Among 11 crystals of four elements, I searched for one with a maximum zone-centre phonon frequency without LO shift within 10.0 cm⁻¹ of 259.4 cm⁻¹, calculating the candidates one at a time with PET-OMat-S in UPET. The following table shows, for every candidate, the mean nearest-neighbour distance known from earlier calculations.

```
candidate,mean nearest-neighbour distance (Å)
PdPt5SiGe2 (Amm2),2.500
Al4SbAs2P (Cm),2.458
Mg2Zn2TeS3 (P3m1),2.454
Hf6TaC4N3 (R3m),2.267
CdPbTeSe (Pmm2),2.831
Ge4SnTe3Se2 (I4mm),2.753
AlGa2As2P (I-4m2),2.441
CoPtSi2Ge2 (R-3m),2.403
Cd6TeSe4S (P3m1),2.673
Rb2VCS (P-6m2),2.669
Na2NiGeO4 (P-3m1),2.064
```

I relied on a trend seen in earlier results for crystals of four elements: where the mean nearest-neighbour distance is larger, the maximum zone-centre phonon frequency without LO shift mostly falls.

My first calculation was for Al4SbAs2P. The result is 403.1 cm⁻¹. The result lies above the target, so the next candidate was Rb2VCS, with a larger mean nearest-neighbour distance of 2.669 Å. Its result is 472.7 cm⁻¹. Against the rule of thumb, Rb2VCS took the result further from the target. The mean nearest-neighbour distance alone does not decide the outcome, and the search goes on. Since the result is too high, the next candidate has a larger mean nearest-neighbour distance. I chose CdPbTeSe (2.831 Å), which gives 142.2 cm⁻¹. A straight line through the last two results puts the target at a mean nearest-neighbour distance of about 2.774 Å. Of the remaining candidates, Ge4SnTe3Se2 comes closest (2.753 Å), and it gives 199.4 cm⁻¹. The linear estimate from the last two results is a mean nearest-neighbour distance of about 2.671 Å. Among the remaining crystals, Cd6TeSe4S with 2.673 Å is nearest, and its result is 255.5 cm⁻¹. This is the crystal sought, with a value that matches 259.4 cm⁻¹ within the tolerance.